### Screening crystals that contain gallium for a target effective hole mass

In this exercise, we search 10 crystals that contain gallium for one with an effective hole mass of 1.81 mₑ, to within 0.02 mₑ. Each candidate is calculated separately with r2SCAN in GPAW 26.7.0.

For each candidate, the band gap is known from earlier calculations, as shown in the table.

| candidate | structure | band gap (eV) |
|---|---|---|
| Al5GaAs6 | Pmm2 | 1.790 |
| GaInCdTe4 | P222 | 1.007 |
| Li2Ga2TeSe3 | C2 | 2.500 |
| AlGaIn4As6 | Cm | 0.462 |
| AlGaIn2Sb2As2 | Pmm2 | 0.354 |
| Ga2CdGeAs4 | I-42m | 0.450 |
| CsRb3Ga4S8 | C2 | 3.624 |
| Ga4InAs5 | I-4 | 0.744 |
| Al2GaAsP2 | Imm2 | 1.803 |
| AlGa2As3 | Cm | 1.263 |

For crystals that contain gallium, a larger band gap mostly goes with a larger effective hole mass, according to earlier results. This helps us decide which candidate to try.

1. We start with AlGaIn2Sb2As2. Its effective hole mass is 0.08 mₑ.
2. That is too low, so the next candidate should have a larger band gap: CsRb3Ga4S8, with 3.624 eV. It gives 1.80 mₑ.

That is close enough to the target of 1.81 mₑ, so the search ends with this crystal after two runs.